At which pressure does the lattice parameter a of Hf3Nb2N5 (R-3m) reach 3.132 Å, within 0.002 Å? Calculations with PET-OMAD-S in UPET 0.3.1 answer this. Calculations are available only at 0, 3, 6 and 12 GPa.

A first run at 0 GPa yields 3.145 Å.

So far the result is too high, and pressure usually shortens the lattice parameters. The search therefore continues with 3 GPa, giving 3.132 Å.

That is close enough to 3.132 Å. The search needed two runs in all.